**Density of YTaO4 (P-4m2) as a function of pressure**

At which pressure does the density of YTaO4 (P-4m2) reach 8.21 g/cm³, within 0.02 g/cm³? PW91 calculations in Quantum ESPRESSO are used to find out. Runs are available only at 0, 3, 6 and 12 GPa.

We begin at 0 GPa and obtain 7.95 g/cm³. The result so far is too low. Since pressure raises the density, the next run uses 3 GPa, which gives 8.10 g/cm³. The last two results, joined by a straight line, point to about 5.2 GPa. We run the nearest available setting, 6 GPa, and obtain 8.22 g/cm³. The search is complete after three runs, since this value is within the tolerance.